### Matching the volume per atom of Ta3SeI7 (P6_3mc) to a goal through the pressure

Using PET-MAD-S 1.6+D3(BJ) in UPET, we look for the pressure that brings the volume per atom of Ta3SeI7 (P6_3mc) to 30.9 Å³, with a tolerance of 0.2 Å³. The available settings are limited to 0, 2, 4 and 8 GPa.

Our first try is at 2 GPa, which gives 29.0 Å³. Our current value is too low, and pressure lowers the volume per atom. The search therefore moves to 0 GPa, which gives 30.8 Å³. This is close enough to the target, and no further runs are needed.